# Tuning the lattice parameter b of ScTaO4 (Cmc2_1) by pressure

The target is a lattice parameter b of 14.7395 Å for ScTaO4 (Cmc2_1), with a tolerance of 0.0500 Å. The setting varied is the pressure. Each run uses PBEsol in VASP 6.6.1. The set of possible settings was limited to 0, 3, 6 and 12 GPa.

A first calculation at 0 GPa returns 15.7132 Å. The result so far is too high. It is known that pressure usually shortens the lattice parameters. The next run therefore uses 3 GPa. It gives 15.3892 Å. The direction was right, but the step was too small. A run at 6 GPa goes further and yields 15.1279 Å. A straight line through the last two runs reaches the target at about 10.5 GPa. The nearest available setting is 12 GPa. It gives 14.7681 Å. The tolerance is met, and the search stops after four runs.